Screening crystals that contain cobalt for a specified mean nearest-neighbour distance

Aim: to find which of 15 crystals that contain cobalt has a mean nearest-neighbour distance of 1.912 Å, within 0.030 Å. The mean nearest-neighbour distance is calculated with MACE-MPA-0 in MACE, one candidate at a time.

Below is the known mean atomic mass of every candidate.

| candidate | structure | mean atomic mass (u) |
|---|---|---|
| Co2Cu3Ag | Pm | 69.40 |
| Al2CoRh | Imm2 | 53.95 |
| Al3FeCo2Ni2 | I4mm | 46.51 |
| TaNbCo4 | P-3m1 | 84.93 |
| CoSi | P6/mmm | 43.51 |
| CoMo | P4/mmm | 77.44 |
| CoPtW2P2 | Pmn2_1 | 113.94 |
| Co2RhIr | P2/m | 103.25 |
| CoNiPdPt | P2/m | 104.78 |
| Ga4Co3Ir | Im-3m | 80.99 |
| FeCo7 | Fmmm | 58.55 |
| FeCoB2 | Pmn2_1 | 34.10 |
| AlCo2O4 | spinel | 29.83 |
| CoCu | I4_1/amd | 61.24 |
| ZnCoO3 | R-3 | 34.46 |

For crystals that contain cobalt, previous results show that the mean nearest-neighbour distance is mostly larger where the mean atomic mass is higher. The next candidate is chosen with this in mind.

1. The calculation of Co2Cu3Ag, as first candidate, yields 2.530 Å.
2. The result exceeds the target. The next candidate therefore has a lower mean atomic mass: AlCo2O4 (29.83 u), which gives 1.882 Å.

That identifies the crystal in question, and the search stops here.